### A target formation energy among crystals of space group I-4 that contain oxygen

Which of 8 crystals of space group I-4 that contain oxygen has a formation energy of −2.195 eV/atom, to within 0.030 eV/atom? We calculate the formation energy with SevenNet-0+D3(BJ) in SevenNet, one candidate at a time.

For reference, the table below lists the mean nearest-neighbour distance of every candidate, taken from earlier calculations.

| candidate | mean nearest-neighbour distance (Å) |
|---|---|
| LiGeBO4 | 1.59 |
| BaSrNbBiO6 | 2.18 |
| SiGeSn2O8 | 1.80 |
| ZrSi2GeO8 | 1.72 |
| ZrHfTi2O8 | 1.90 |
| GaPO4 | 1.59 |
| YNbSi2O8 | 1.74 |
| ZrTiGe2O8 | 1.84 |

Among crystals of space group I-4 that contain oxygen, a larger mean nearest-neighbour distance has mostly gone together with a lower formation energy in earlier results, and we use this to choose.

We start with YNbSi2O8, whose formation energy comes out as −2.913 eV/atom. The value is below the target, so we turn to a crystal with a smaller mean nearest-neighbour distance. For LiGeBO4, at 1.59 Å, the result is −2.188 eV/atom. The search is therefore over: this crystal meets the requirement.